## Search among crystals of three elements for a target minimum direct gap

Which of 11 crystals of three elements has a minimum direct gap of 1.5 eV, within 0.2 eV? The minimum direct gap is calculated with G0W0@PBE in VASP, one candidate at a time. Before these calculations, each structure was relaxed with PBEsol. The mean atomic mass of each candidate is already known:

<table>
<tr><th>candidate</th><th>mean atomic mass (u)</th></tr>
<tr><td>SnSiO4 (I4_1md)</td><td>35</td></tr>
<tr><td>MgTiO3 (R-3)</td><td>24</td></tr>
<tr><td>NaScO2 (R-3m)</td><td>25</td></tr>
<tr><td>Al3InSb4 (P-43m)</td><td>85</td></tr>
<tr><td>KLiSe2 (P6_3/mmc)</td><td>51</td></tr>
<tr><td>Cu2CN2 (I4/mmm)</td><td>33</td></tr>
<tr><td>LaYS3 (P3m1)</td><td>65</td></tr>
<tr><td>BaSrF4 (P4/mmm)</td><td>50</td></tr>
<tr><td>Ga3AlN4 (P3m1)</td><td>37</td></tr>
<tr><td>Ca2AsCl (P3m1)</td><td>48</td></tr>
<tr><td>Tl3SbTe3 (R3m)</td><td>160</td></tr>
</table>

The choice is guided by earlier results for crystals of three elements: a higher mean atomic mass usually comes with a smaller minimum direct gap.

NaScO2 is calculated first and gives 6.9 eV. Too high. Next is a crystal with a higher mean atomic mass: Al3InSb4, at 85 u. It gives 1.4 eV. The result is within the tolerance. This crystal is the one sought, found after two runs.